We search 11 crystals that contain selenium for a mean nearest-neighbour distance of 2.6621 Å, within 0.0200 Å, calculating one candidate at a time with PET-OMat-S in UPET 0.3.1.

What we know beforehand is the mean atomic mass of every candidate, listed here:

| candidate | mean atomic mass (u) |
|---|---|
| SnSe (NiAs type) | 98.84 |
| Cd2SeS (P6_3mc) | 83.96 |
| BeCd2Se2S (Imm2) | 70.64 |
| CaCdGeSe3 (P-6) | 77.01 |
| Ti3Se2O4 (C2) | 40.62 |
| KScHf2Se6 (Amm2) | 91.49 |
| SnSeS (R3m) | 76.58 |
| KNi2Se2 (I4/mmm) | 62.89 |
| Zn5Se4S (R3m) | 67.48 |
| In4Te2SeS (Cm) | 103.19 |
| InTlSeS (P4/mmm) | 107.56 |

To decide which candidate to try, we rely on earlier results for crystals that contain selenium, in which those with a higher mean atomic mass mostly also have a larger mean nearest-neighbour distance.

1. For the first candidate, Cd2SeS, the calculation gives 2.6008 Å.
2. That is too low, so the next candidate should have a higher mean atomic mass: KScHf2Se6, with 91.49 u, which gives 2.6820 Å.

This is the crystal we were looking for, so the search ends here after two runs.